Which biaxial strain in the (110) plane gives Cs2RbF3 (I4/mmm) a density of 4.24 g/cm³, within 0.01 g/cm³? Runs with PBE in VASP 6.6.1 are carried out until this is settled. Calculations can be carried out only at the following settings: -1.2, 0, +1.2 and +2.4 %.

Starting at 0 %, the value comes out as 4.17 g/cm³. Because the current value is too low and stretching a crystal usually lowers its density, the setting is moved accordingly. The run at -1.2 % gives 4.24 g/cm³. This agrees with the target of 4.24 g/cm³ within the tolerance, which concludes the search after two runs.